**Screening crystals that contain hafnium for a specified band gap**

A crystal with a band gap of 0.971 eV, within 0.200 eV, was sought among 12 crystals that contain hafnium. The band gap was calculated for one candidate after another with TPSS in VASP. The mean atomic mass is already known for every candidate and is listed below:

```
candidate,structure,mean atomic mass (u)
HfMoN2F2,P-4m2,56.74
HfSe2,Pca2_1,112.14
Hf3TaC4,Pm-3m,95.56
BaCaHf2O6,Amm2,63.04
ZrHfSiGe,Pm,92.61
HfTaC2,R-3m,95.87
Cs2HfCl6,Fm-3m,73.00
Hf2SN2,P-3m1,83.41
Ba2HfTiO6,Fm-3m,59.70
HfGe,rock salt,125.56
ZrHf2CN,R3m,94.84
Sr3Hf2SnO9,P4/mmm,58.84
```

Earlier results for crystals that contain hafnium show that those with a higher mean atomic mass mostly have a smaller band gap, and this was used to guide the choice of candidates.

The search was started with Cs2HfCl6, which gave 4.425 eV. To bring the result down, HfGe was taken next, as its mean atomic mass of 125.56 u is higher. It gave 0.000 eV. A straight line through the last two results puts the target at a mean atomic mass of about 114.03 u. Of the candidates left, HfSe2 comes nearest (112.14 u), and it gave 0.859 eV. This agrees with the target of 0.971 eV within the tolerance, and the search was concluded with this crystal. In total, three runs were made.